At which biaxial strain in the (001) plane does the mean nearest-neighbour distance of AlGaIn4Se3S3 (Cm) reach 2.550 Å, within 0.001 Å? This is determined by calculations with PBE+D3(BJ) in VASP. The available settings are limited to -2, -1, 0, +1 and +2 %.

Starting at 0 %, a value of 2.544 Å is found. Result so far: too low. It is known that stretching a crystal usually moves its atoms apart. Accordingly, +2 % was run next and gave 2.557 Å. By a straight line through the two latest results, the target lies at about +0.9 %. The run at +1 %, nearest to it, gives 2.550 Å. This falls within the tolerance, so no further settings were tried.